### Searching crystals that contain copper for a target density

The aim is to find, among 12 crystals that contain copper, one with a density of 2.91 g/cm³ to within 0.50 g/cm³. I compute the density for one candidate at a time using PBE in the unnamed code. The mean atomic mass is already known for every candidate and is listed below.

| candidate | structure | mean atomic mass (u) |
|---|---|---|
| CuRe2 | P6/mmm | 145.3 |
| CuSb | P4/mmm | 92.7 |
| Cu3Mo2 | Cmme | 76.5 |
| CuWN2 | P-6m2 | 68.8 |
| Cu2O | antifluorite | 47.7 |
| Al4Cu | F-43m | 34.3 |
| NiCu4 | I4/m | 62.6 |
| Al3Cu | Cmmm | 36.1 |
| NaCuH4 | P4/mmm | 15.1 |
| Ni3Cu2 | Fmmm | 60.6 |
| CuAs3 | Cu3Au type | 72.1 |
| CuW3 | Fm-3m | 153.8 |

Earlier results for crystals that contain copper show that those with a higher mean atomic mass mostly have a higher density. I use this trend to guide the choice of the next candidate.

A first calculation for CuWN2 yields 9.01 g/cm³. The value lies above the target, so I select NaCuH4, with a lower mean atomic mass of 15.1 u. I find 3.00 g/cm³. I therefore take this crystal as the one I was looking for, since its result meets the target within the tolerance. In total I made two runs.